We seek the share of O replaced by S at which WO3 (ReO3 type) has a mean nearest-neighbour distance of 2.0020 Å, to within 0.0200 Å. The answer comes from SOGGA calculations run in VASP 6.6.1. Calculations are available only at 0, 33.3, 66.7, 83.3 and 100 %.

Starting at 66.7 %, the calculation returns 2.1084 Å.

The result lies above the target. A single run gives no direction, so the next run is at 33.3 %. This yields 2.0085 Å.

The result lies within the tolerance. The setting 33.3 % gives 2.0085 Å, which meets the target of 2.0020 Å. In all, two runs were needed.